To identify the strain along [001] under uniaxial stress giving a Fermi velocity of 8.09 ×10⁵ m/s (tolerance 0.01 ×10⁵ m/s) for TaNbCN (P4/mmm), we performed PBE calculations in Elk at several settings. Prior to these calculations, the geometries were optimised with r2SCAN. Runs are available at 0, +1.5, +3 and +4.5 % and at no other settings.

At +1.5 %, the calculated value is 8.16 ×10⁵ m/s.

This is too high, and since a single run does not indicate which direction to take, a second run was performed at +3 %. It gives 8.13 ×10⁵ m/s.

The last two values, joined by a straight line, point to about +5.0 %. Since +4.5 % is the closest available setting, it was used next and gives 8.09 ×10⁵ m/s.

This lies within the tolerance, and the search ends here.